Screening crystals of four elements for a chosen elastic constant C12

The task is to find which of 9 crystals of four elements has an elastic constant C12 of 129.42 GPa, within 2.00 GPa. The elastic constant C12 is calculated for one candidate at a time, with GFN1-xTB in tblite. The mean nearest-neighbour distance of each candidate is known from earlier calculations. The table lists these values.

| candidate | mean nearest-neighbour distance (Å) |
|---|---|
| Al3GaIn2P6 (P3m1) | 2.4291 |
| Al4GaInP6 (P3m1) | 2.4135 |
| Al2GaIn4P7 (R3m) | 2.4741 |
| Al2GaAsP2 (I-4m2) | 2.3973 |
| Si4GePbN8 (I-4) | 1.7899 |
| AlGa7Sb2As6 (R3) | 2.4845 |
| GaInAsP (P3m1) | 2.4776 |
| Al2Ga2SbAs3 (R3m) | 2.4612 |
| MgGa4CdO8 (F-43m) | 2.0481 |

Within crystals of four elements, the elastic constant C12 is mostly lower where the mean nearest-neighbour distance is larger. This rule from earlier results directs the search.

1. The search starts with Al4GaInP6. The result is 47.98 GPa.
2. The value is below the target. The next candidate should have a smaller mean nearest-neighbour distance. MgGa4CdO8 has 2.0481 Å, and it gives 80.85 GPa.
3. The target is higher than this. A smaller mean nearest-neighbour distance is needed. Si4GePbN8, with 1.7899 Å, yields 128.46 GPa.

The target of 129.42 GPa is reached within the tolerance. This crystal is the answer, found after three runs.